### Hunting through crystals that contain aluminium for a target effective electron mass

I had 8 crystals that contain aluminium and wanted one with an effective electron mass of 0.12 mₑ, give or take 0.02 mₑ. Using PBE+D3(BJ) in VASP, I calculated the effective electron mass for one candidate after another.

Here is the band gap of each candidate, as found in earlier calculations.

```
candidate           band gap (eV)
AlB7N8 (Amm2)               2.196
AlAs (wurtzite)             1.712
AlBN2 (P-3m1)               2.104
AlGaIn2TeSe3 (Cm)           0.642
Al4SeS3 (P3m1)              1.294
AlInSe2 (Cm)                1.156
MgAl2SiO6 (P-3m1)           1.413
Al2Ga5InSe8 (P3m1)          0.885
```

Among crystals that contain aluminium, earlier results suggest that a larger band gap mostly goes with a larger effective electron mass. That gave me a way to choose.

I started with AlAs, which gives 0.31 mₑ. That is too high, so next comes a crystal with a smaller band gap: Al4SeS3, with 1.294 eV. It gives 0.51 mₑ. The result for Al4SeS3 moved away from the target, against the rule of thumb, so the band gap is not all that counts. I carried on with the search. Since the value is too high, I chose AlGaIn2TeSe3, with a band gap of 0.642 eV, which is smaller. The result is 0.11 mₑ. This is the crystal I was looking for, and the search ends after three runs.